# Screening crystals of four elements for a target maximum zone-centre phonon frequency without LO shift

Among 10 crystals of four elements, I looked for one with a maximum zone-centre phonon frequency without LO shift of 776.03 cm⁻¹ within 20.00 cm⁻¹, calculating the maximum zone-centre phonon frequency without LO shift with PBEsol in VASP for one candidate at a time. The following table gives the previously calculated bulk modulus for each candidate.

| candidate | bulk modulus (GPa) |
|---|---|
| ZrSiN2O (Cc) | 130.6 |
| Zn2AlCuS4 (I-42m) | 84.3 |
| Rb2Ca2BrCl5 (Cmmm) | 25.3 |
| HfNbCN (P4/mmm) | 302.2 |
| Al5SbAs2P2 (Imm2) | 73.0 |
| SiGeSn2O8 (P2/m) | 224.7 |
| Zn2Be2SeS3 (P3m1) | 82.3 |
| BaCaLi2Sb2 (P-3m1) | 36.6 |
| Hg4TeSeS2 (P3m1) | 50.8 |
| B3SbAsP (P3m1) | 132.7 |

Among crystals of four elements, a higher bulk modulus has in earlier calculations mostly gone together with a higher maximum zone-centre phonon frequency without LO shift, and I relied on this to choose the next candidate. I began with Al5SbAs2P2 and found a maximum zone-centre phonon frequency without LO shift of 424.17 cm⁻¹. The result lies below the target, which calls for a higher bulk modulus. I took B3SbAsP, at 132.7 GPa, and its calculation gave 777.94 cm⁻¹. This matches the target of 776.03 cm⁻¹ within the tolerance, so the search ended here after two runs.